Screening of crystals that contain lead by formation energy

A crystal with a formation energy of -2.44 eV/atom (tolerance 0.10 eV/atom) is sought among 12 crystals that contain lead. Each candidate is calculated in turn, using PBEsol in GPAW 26.7.0. For every candidate the mean atomic mass is known beforehand. It is given below.

```
candidate	mean atomic mass (u)
Pb5Bi (R32)	207.5
Cs2Pb2BrCl5 (Cmmm)	93.7
Ba3PbO4 (Amm2)	85.4
TaPb2PO6 (Amm2)	72.2
Cs2Sn2Pb2O7 (P-3)	79.2
TiPbSeO2 (P4mm)	73.2
GeSn3Pb3 (Cm)	150.1
SrPb3F8 (Pm-3m)	71.8
Ag2PbTe3 (Cc)	134.3
Si4Ge3Pb2C3 (P3m1)	65.1
HfSi2PbO8 (I-4m2)	47.5
Pb2TeS5 (C2/c)	87.8
```

In earlier results for crystals that contain lead, the formation energy is mostly higher where the mean atomic mass is higher. This was taken as a guide for the search among crystals that contain lead.

1. The search begins with Pb2TeS5, which gives -0.15 eV/atom.
2. The value exceeds the target. A lower mean atomic mass is chosen, that of HfSi2PbO8 (47.5 u), giving -2.48 eV/atom.

With this result the search ends, since this crystal is the one being looked for.